The question addressed here is which of 14 crystals of space group Pm has a band gap of 1.9 eV, within 0.2 eV. The band gap is calculated for one candidate at a time with HSE06 in VASP. The calculations rest on crystal structures obtained beforehand by relaxation with PBEsol. Each candidate's mean atomic mass has been determined previously and is shown below.

\begin{tabular}{lr}
\hline
candidate & mean atomic mass (u) \\
\hline
Y3Sc2B3N8 & 31.3 \\
ScAl2InN4 & 33.7 \\
ZrHf2SiO8 & 50.4 \\
ZnIn6SiN8 & 55.9 \\
ZnCd2HgSe3S & 95.0 \\
Al3InS4 & 40.5 \\
CdCu4HgSi2Se8 & 78.4 \\
La2LuScO6 & 59.4 \\
MgMnCd2S4 & 54.0 \\
MgCdCu4Si2Se8 & 67.4 \\
Na2Li2ScNbN4 & 25.4 \\
AlIn2BN4 & 40.4 \\
Sr4Ca4GeSn3 & 78.3 \\
Ga2In2As3P & 78.1 \\
\hline
\end{tabular}

Prior results for crystals of space group Pm suggest that the band gap is mostly smaller where the mean atomic mass is higher, and the search makes use of this relation.

Starting with Sr4Ca4GeSn3, the calculated band gap amounts to 0.6 eV. This result is too low, so a crystal with a lower mean atomic mass is taken next: La2LuScO6, whose mean atomic mass is 59.4 u. It gives 4.9 eV. According to a straight line through the two most recent results, the target corresponds to a mean atomic mass of about 72.6 u. The candidate closest to this value is MgCdCu4Si2Se8, with 67.4 u, and it produces 1.8 eV. The value lies within the tolerance of the target, and the crystal sought has been identified after three runs.